**Pressure required for a chosen mean nearest-neighbour distance in Ba2Na2H3F3 (P-4m2)**

We looked for the pressure that brings the mean nearest-neighbour distance of Ba2Na2H3F3 (P-4m2) to 2.2485 Å (tolerance 0.0070 Å), calculating with PET-OMat-S in UPET 0.3.1. The settings open to us are limited to 0, 3, 6 and 12 GPa.

Starting at 0 GPa, we obtain 2.2944 Å. So far the result is too high, and pressure usually brings the atoms closer together. That points to 6 GPa, which gives 2.2081 Å. A straight line through the last two runs reaches the target at about 3.2 GPa. The nearest available setting is 3 GPa, which gives 2.2450 Å. Close enough to 2.2485 Å, so the search is complete.